The formation energy of Rb4MoS4 (P-43m) should reach -0.8435 eV/atom, within 0.0020 eV/atom. The share of S replaced by Se needed for this is found by PBE calculations in VASP 6.6.1. Runs can be made at 0, 25, 50, 75 and 100 % and at no other settings.

Starting at 100 %, the result is -0.8219 eV/atom.

With the value of the first run too high at the extreme setting, the search can proceed in one direction only. It continues with 50 %, giving -0.8445 eV/atom.

With -0.8445 eV/atom at 50 %, the search ends after two runs.